Reaching a wanted volume per atom in Zn4SiSn3P8 (C2): a scan of the biaxial strain in the (001) plane

For Zn4SiSn3P8 (C2), the biaxial strain in the (001) plane is varied until the volume per atom reaches 22.483 Å³ within 0.060 Å³, with each run calculated by PET-MAD-S 1.6 in UPET. At settings other than -1.2, 0, +1.2 and +2.4 %, no runs could be done.

The search begins at +1.2 %, and the result there is 22.085 Å³.

Up to this point the value was too low. It is known that stretching a crystal usually gives it more volume, so the search moved to +2.4 % and obtained 22.480 Å³.

The result lies close enough to 22.483 Å³ to count as a match, and the search stopped here.